## Selection by maximum zone-centre phonon frequency without LO shift from crystals of space group R3m that contain phosphorus

This entry searches 11 crystals of space group R3m that contain phosphorus for a maximum zone-centre phonon frequency without LO shift of 438.9 cm⁻¹ within 6.0 cm⁻¹, calculating one candidate at a time by PBE in the unnamed plane-wave code.

I list the bulk modulus of each candidate as found in earlier calculations.

| candidate | bulk modulus (GPa) |
|---|---|
| In4SbAsP2 | 48.70 |
| Al4In4Sb3AsP4 | 55.36 |
| GaInBiP | 44.98 |
| Al2GaIn2P5 | 70.69 |
| In3BAs2P2 | 61.17 |
| Al2SbP | 61.26 |
| Al2Ga3As4P | 66.17 |
| GaIn4P5 | 61.62 |
| Ga4SbAsP2 | 60.87 |
| Al4SbAsP2 | 67.42 |
| Al5AsP4 | 79.36 |

For crystals of space group R3m that contain phosphorus, earlier results show that a higher maximum zone-centre phonon frequency without LO shift mostly comes with a higher bulk modulus. This guides my choice among the candidates.

I start with In4SbAsP2 and obtain 297.4 cm⁻¹. That is too low, so I turn to a crystal with a higher bulk modulus: GaIn4P5, whose bulk modulus is 61.62 GPa. It gives 344.9 cm⁻¹. The value falls short of the target. Next comes Al2GaIn2P5, with a higher bulk modulus of 70.69 GPa, and it gives 437.0 cm⁻¹. The search is complete after three runs, since this is the crystal sought.